Searching among crystals of space group C2/m for a crystal with a chosen shear modulus

The aim is to find which of 11 crystals of space group C2/m has a shear modulus of 27 GPa, within 5 GPa, calculating one candidate at a time with PET-OMAD-S in UPET 0.3.1. From earlier calculations, mean nearest-neighbour distance is already known for each candidate:

```json
[
  {"candidate": "ZrTi5N6", "mean nearest-neighbour distance (Å)": 2.081},
  {"candidate": "Be3Cu", "mean nearest-neighbour distance (Å)": 2.216},
  {"candidate": "ZrBe", "mean nearest-neighbour distance (Å)": 2.484},
  {"candidate": "Ta4NbC5", "mean nearest-neighbour distance (Å)": 2.206},
  {"candidate": "SrCa5", "mean nearest-neighbour distance (Å)": 3.880},
  {"candidate": "Hf2Ta5N7", "mean nearest-neighbour distance (Å)": 2.179},
  {"candidate": "Hf4InAg", "mean nearest-neighbour distance (Å)": 3.008},
  {"candidate": "Hf2W5N7", "mean nearest-neighbour distance (Å)": 2.146},
  {"candidate": "Co2PdPtO4", "mean nearest-neighbour distance (Å)": 1.908},
  {"candidate": "Ti6CN5", "mean nearest-neighbour distance (Å)": 2.091},
  {"candidate": "Zr2Nb4C3", "mean nearest-neighbour distance (Å)": 2.191}
]
```

For crystals of space group C2/m, earlier results indicate that shear modulus mostly falls where mean nearest-neighbour distance is larger. The search uses this to pick candidates. A first calculation on Hf2Ta5N7 yields 125 GPa. Too high. Next is Hf4InAg, whose mean nearest-neighbour distance of 3.008 Å is larger, with a result of 29 GPa. This crystal is the one that was looked for, and the search ends here.